### Dependence of the in-plane stress of Ga2SbAs (Pmm2) on biaxial strain in the (001) plane

At which biaxial strain in the (001) plane does the in-plane stress of Ga2SbAs (Pmm2) equal −0.254 GPa, within 0.050 GPa? The question is answered by CHGNet 0.3.0 calculations in the chgnet package. No settings other than -2, -1, +1 and +2 % are accessible to calculation.

The first run, at +2 %, gives 0.571 GPa.

At this stage the result was too high. It is known that more stretching needs more tensile stress. Accordingly, the search moved to −1 %, where the calculated value was −0.250 GPa.

This result lies within the tolerance, and the search ended.